This entry records a search among 14 indium-doped crystals that contain nitrogen for a change in volume per atom of 1.8 %, within 0.2 %. I run r2SCAN in VASP 6.6.1 for one candidate at a time.

Below is the distance to the site's neighbours of each candidate, taken from earlier calculations.

```json
[
  {"candidate": "AlN", "crystal structure": "wurtzite", "defect": "In-doped, cell of 36 atoms", "mean distance to neighbours (Å)": 2.1025},
  {"candidate": "Si5SnN8", "crystal structure": "Pm", "defect": "In-doped, cell of 28 atoms", "mean distance to neighbours (Å)": 2.0640},
  {"candidate": "SiGe5N8", "crystal structure": "I-4", "defect": "In-doped, cell of 28 atoms", "mean distance to neighbours (Å)": 2.0875},
  {"candidate": "NaSnN", "crystal structure": "P6_3mc", "defect": "In-doped, cell of 24 atoms", "mean distance to neighbours (Å)": 2.1900},
  {"candidate": "Hf3Si3N8", "crystal structure": "C2", "defect": "In-doped, cell of 28 atoms", "mean distance to neighbours (Å)": 2.2139},
  {"candidate": "TiMoN2", "crystal structure": "P-6", "defect": "In-doped, cell of 36 atoms", "mean distance to neighbours (Å)": 2.2307},
  {"candidate": "Si3Ge3N8", "crystal structure": "Pm", "defect": "In-doped, cell of 28 atoms", "mean distance to neighbours (Å)": 2.0204},
  {"candidate": "Ge2SiN4", "crystal structure": "spinel", "defect": "In-doped, cell of 28 atoms", "mean distance to neighbours (Å)": 2.1458},
  {"candidate": "Si5GeN8", "crystal structure": "Pm", "defect": "In-doped, cell of 28 atoms", "mean distance to neighbours (Å)": 2.0223},
  {"candidate": "Al4Ga2P3N3", "crystal structure": "P3m1", "defect": "In-doped, cell of 48 atoms", "mean distance to neighbours (Å)": 2.4160},
  {"candidate": "Ge3Sn3N8", "crystal structure": "R-3m", "defect": "In-doped, cell of 28 atoms", "mean distance to neighbours (Å)": 2.1027},
  {"candidate": "Ti2AlN", "crystal structure": "P6_3/mmc", "defect": "In-doped, cell of 32 atoms", "mean distance to neighbours (Å)": 2.9333},
  {"candidate": "Sc5AlN6", "crystal structure": "C2/m", "defect": "In-doped, cell of 24 atoms", "mean distance to neighbours (Å)": 2.2843},
  {"candidate": "NbN", "crystal structure": "NiAs type", "defect": "In-doped, cell of 36 atoms", "mean distance to neighbours (Å)": 2.3164}
]
```

In earlier results for indium-doped crystals that contain nitrogen, the distance to the site's neighbours and the change in volume per atom mostly move in opposite directions, with a larger distance to the site's neighbours usually meaning a smaller change in volume per atom. This guides my choice. Starting with In-doped Si5SnN8, I obtain a change in volume per atom of 5.0 %. To bring the value down I go to a larger distance to the site's neighbours: In-doped Al4Ga2P3N3 at 2.4160 Å gives 1.1 %. The last two results define a straight line that reaches the target at a distance to the site's neighbours of about 2.3528 Å. Of the candidates not yet calculated, In-doped NbN (2.3164 Å) is closest, and its result is 1.2 %. The result is too low. Next is In-doped TiMoN2, whose distance to the site's neighbours is smaller at 2.2307 Å, and it gives 1.8 %. That matches the target of 1.8 %, so the search ends here after four runs.